To find the biaxial strain in the (001) plane at which ZrSi2GeO8 (C2/m) has a mean nearest-neighbour distance of 1.836 Å (within 0.001 Å), I ran PBEsol calculations in Quantum ESPRESSO. The set of possible settings is fixed: 0, +0.8, +1.6 and +2.4 %.

At 0 %, the first calculation gives 1.828 Å.

So far the value is too low. The next setting follows from the fact that stretching a crystal usually moves its atoms apart, which points to +1.6 %. Its result is 1.836 Å.

This is close enough to 1.836 Å, and the search ends after two runs.